# Search among films with (001) faces for a target ionisation energy

An ionisation energy of 4.924 eV, within 0.060 eV, is looked for among 13 films with (001) faces. Candidates are calculated singly with PBE in GPAW 26.7.0.

Values of band gap, known for each candidate from previous calculations, are summarised in the following table.

| candidate | crystal structure | film | band gap (eV) |
|---|---|---|---|
| HfNF(001) | P-1 | 5.3 Å | 2.189 |
| Ba2Sr3O5(001) | – | 13 Å, Ba at the surface | 1.259 |
| Bi2Se3(001) | Pnma | 22.9 Å | 0.994 |
| KI(001) | rock salt | 18.0 Å | 3.808 |
| TlBr(001) | rock salt | 10.2 Å | 2.569 |
| SiGe2(001) | Cmcm | 9.9 Å, H-capped | 0.505 |
| MoSBr(001) | F-43m | 10.1 Å | 0.672 |
| ZnO(001) | rock salt | 13.0 Å | 0.701 |
| HfCdO3(001) | C2/m | 7.1 Å | 2.674 |
| Si2Ge(001) | C2/c | 16.2 Å, H-capped | 0.627 |
| NaBiSe2(001) | Fd-3m | 12.1 Å | 1.465 |
| Sn(001) | diamond | 8.3 Å, H-capped | 0.773 |
| MgTi2O5(001) | Cmcm | 5.1 Å | 2.750 |

The candidates were chosen with the help of a trend seen in earlier results for films with (001) faces: where the band gap is larger, the ionisation energy is mostly higher as well.

A first calculation for TlBr(001) yields 5.489 eV.

The result is above the target. HfNF(001), whose band gap is smaller (2.189 eV), is calculated next, and 5.088 eV is obtained.

With the result above the target, NaBiSe2(001) is calculated next, as its band gap of 1.465 eV is smaller. This yields 4.914 eV.

Since the result lies within the tolerance of the target, the search among the crystals is ended here, after three runs.